Screening crystals of space group R3m that contain tellurium by elastic constant C44

Target: an elastic constant C44 of 24.9 GPa, tolerance 0.6 GPa, among 9 crystals of space group R3m that contain tellurium. The calculations use SevenNet-l3i5+D3(BJ) in SevenNet 0.13.0 and treat one candidate at a time. Each candidate already has a calculated formation energy. The values are these:

| candidate | formation energy (eV/atom) |
|---|---|
| Zn2Cd2TeSe2S | -0.5492 |
| ZnHgTeSe | -0.3138 |
| Zn3Cd2Te5 | -0.3668 |
| Sb2Te2S | -0.1861 |
| Zn4CdTe5 | -0.3857 |
| BiSbTe3 | -0.1948 |
| BiSbTeSe2 | -0.2652 |
| InBiTeSe2 | -0.3744 |
| MgHgTeSe | -0.5200 |

The choice follows a trend seen in earlier results for crystals of space group R3m that contain tellurium. Those with a higher formation energy mostly have a higher elastic constant C44.

For Zn3Cd2Te5, the first candidate, the calculation gives 12.5 GPa. The result falls short of the target. We move to a higher formation energy and pick Sb2Te2S (-0.1861 eV/atom), which gives 29.3 GPa. From a straight line through the last two points, the target falls at a formation energy of about -0.2334 eV/atom. We take BiSbTeSe2 (-0.2652 eV/atom), the nearest one left, and get 22.8 GPa. That is too low, so the next candidate has a higher formation energy: BiSbTe3, at -0.1948 eV/atom. It gives 25.0 GPa. The value falls within the tolerance, which makes this the crystal the search looks for.